# A screen of crystals of space group Im-3m for a target Young's modulus

The search covers 10 crystals of space group Im-3m. Its aim is a Young's modulus of 180.29 GPa, within 10.00 GPa. Each step is one calculation with PET-MAD-S 1.6 in UPET.

The following table shows the mean nearest-neighbour distance for each candidate. The values come from earlier calculations.

```
candidate	mean nearest-neighbour distance (Å)
ZrV3Rh12	2.6470
Al4Rh3Ru	2.5828
Mg4AgAu3	2.8392
Sc4Cu3Au	2.8474
Cs4Sn3PbI12	3.3766
Li3Mg5	3.0029
Al3GaF12	1.7995
YBi3Cl12	2.6709
Cs3RbAu4	3.6515
Al4RhRu3	2.5819
```

Earlier results for crystals of space group Im-3m show a trend. Those with a larger mean nearest-neighbour distance mostly have a lower Young's modulus. This guides the choice of candidate.

Candidate one is Cs4Sn3PbI12. The calculated value is 19.81 GPa. The result falls short. Next comes YBi3Cl12, with a smaller mean nearest-neighbour distance of 2.6709 Å. The calculation gives 33.24 GPa. A result that is too low calls for a smaller mean nearest-neighbour distance. The candidate Al3GaF12 has 1.7995 Å. It yields 187.10 GPa. This crystal is the one that was looked for.